# Which of the crystals of space group Cm that contain nitrogen has the wanted formation energy

This entry searches 12 crystals of space group Cm that contain nitrogen for one with a formation energy of −0.235 eV/atom, allowing 0.040 eV/atom. I calculate candidates in turn with PBE, using VASP 6.6.1.

The volume per atom of each candidate is known from earlier calculations and is listed below.

```
candidate,volume per atom (Å³)
B8PN7,6.620
Ta2Nb3N5,10.938
ScAlIn2N4,14.255
Ga2In3BN6,12.717
YGa2InN4,12.286
AlGa4Sb4N,25.485
Sc4GaB2N7,11.688
ScAl2Ga3N6,11.843
Sc2Ga3BN6,11.426
Al3B5As4N4,14.279
Hf2Ti2CN3,10.879
AlGa5In2As6N2,21.441
```

The choice is guided by earlier results for crystals of space group Cm that contain nitrogen. In these, crystals with a larger volume per atom mostly also have a higher formation energy.

The calculation for ScAlIn2N4, the first candidate, gives −0.642 eV/atom. Since the value is too low, a larger volume per atom is needed. AlGa5In2As6N2 has 21.441 Å³ and gives −0.243 eV/atom. This is the crystal that was looked for, so the search ends here.